At which biaxial strain in the (001) plane does the in-plane stress of SrTiO3 (cubic perovskite) come to 1.16 GPa, within 0.30 GPa? The question was answered with rigid-ion Morse calculations carried out in LAMMPS. Runs are available at -1, -0.5, +0.5 and +1 % and at no other settings, which means the setting in question can only be one of these.

At +1 %, the first value obtained is 2.44 GPa. It is known that more stretching needs more tensile stress. With the current value too high, this pointed the search toward -0.5 %, and the run there gave -1.32 GPa. A straight line through the last two runs reaches the target at about +0.49 %, so the nearest available setting, +0.5 %, is taken next and gives 1.25 GPa. That is close enough to 1.16 GPa to fall within the tolerance, and no further runs were needed.

For reference, the runs discussed so far are listed below in chronological order.

```
strain (%)  in-plane stress (GPa)
1                            2.44
-0.5                        -1.32
0.5                          1.25
```